We search 9 films that contain silicon for one with a work function of 4.77 eV to within 0.03 eV, computing each candidate in turn with PBEsol in the unnamed code. Below, each candidate is given with its mean nearest-neighbour distance from prior calculations.

| candidate | crystal structure | film | mean nearest-neighbour distance (Å) |
|---|---|---|---|
| MnSi(001) | P2_13 | 8.9 Å | 2.31 |
| NiPtSiGe(100) | Pmn2_1 | 3.5 Å | 2.36 |
| Co2NiSi6(100) | I4/mmm | 3.8 Å | 2.27 |
| NiRuSi3Ge(101) | – | 13 Å, Ge at the surface | 2.31 |
| CoPtSi2(010) | Pmc2_1 | 11.8 Å | 2.28 |
| Zr3Si(110) | P4_2/n | 7.7 Å | 2.74 |
| Ti2SiGe(010) | P2_1/m | 7.3 Å | 2.48 |
| CeCo2Si2(100) | I4/mmm | 7.8 Å | 2.35 |
| NiSi(001) | P2_13 | 11.2 Å | 2.31 |

Prior data on films that contain silicon link a larger mean nearest-neighbour distance with a smaller work function in most cases. This relation directs the search. We start with NiRuSi3Ge(101), which gives 4.53 eV. Too low: the next candidate needs a smaller mean nearest-neighbour distance. Co2NiSi6(100), at 2.27 Å, yields 4.81 eV. From a straight line through the latest two points, the target corresponds to a mean nearest-neighbour distance of about 2.28 Å. We calculate CoPtSi2(010) (2.28 Å), the closest match, and obtain 4.79 eV. This is the crystal sought, and the search ends after three runs.